We want the thickness of a film with (11-20) faces at which MgZn3Te2S2 (P3m1) has a band gap of 2.18 eV. A deviation of up to 0.06 eV is acceptable. The calculations use PBE in SIESTA 5.4.2. Only the settings 4.2, 6.3, 8.3 and 10.4 Å are open to us.

At 10.4 Å, the first run yields 1.93 eV. The search starts at the edge of the range of settings. That first value is already too low. So every remaining candidate lies on one side. Next comes 6.3 Å. The result is 2.34 eV.

The target lies between the results at 6.3 Å and 10.4 Å. So the next run is at 8.3 Å, between the two. It gives 2.19 eV. This falls within the tolerance. No further runs are needed.

The table lists every run described above, in the order in which it was made.

```
thickness (Å)  band gap (eV)
10.4                    1.93
6.3                     2.34
8.3                     2.19
```